Which biaxial strain in the (001) plane gives TiAl (P4/mmm) a product of resistivity and mean free path of 8.883 ×10⁻¹⁶ Ω m², within 0.020 ×10⁻¹⁶ Ω m²? Each run is a PBEsol calculation in the unnamed code. The available settings are -3, -1.5, 0, +1.5 and +3 %, and no runs can be made at other values.

Starting at 0 %, the result is 8.680 ×10⁻¹⁶ Ω m².

Below target. To find the direction, a second run at -3 %: 7.976 ×10⁻¹⁶ Ω m².

On a straight line through the last two runs, the target falls at about +0.9 %. The run at +1.5 %, closest to that, gives 8.827 ×10⁻¹⁶ Ω m².

Continuing in the same direction to +3 % gives 8.886 ×10⁻¹⁶ Ω m².

That is near enough to 8.883 ×10⁻¹⁶ Ω m², so the search ends after four runs.

Interpolated, the setting for exactly 8.883 ×10⁻¹⁶ Ω m² is about +2.92 %.